**Finding the biaxial strain in the (001) plane that gives Cu3Pd (Cu3Au type) a chosen in-plane stress**

My aim was to find the biaxial strain in the (001) plane for which the in-plane stress of Cu3Pd (Cu3Au type) comes to 2.13 GPa with an accuracy of 0.20 GPa. I did this with PBEsol in VASP. My calculations are limited to the settings -2, -1, +1 and +2 %.

The first calculation was at -2 %, and the result was -4.05 GPa. Because more stretching needs more tensile stress, and my value was too low, I tried +1 % next and obtained 1.54 GPa.

To go further in the same direction, I ran +2 % next and obtained 2.55 GPa. Neither +1 % nor +2 % gives a result within the tolerance of the target, although the target of 2.13 GPa lies between their results and the two settings are neighbours. The best I could get was 2.55 GPa with +2 %. A straight line between the two results reaches the target at roughly +1.6 %.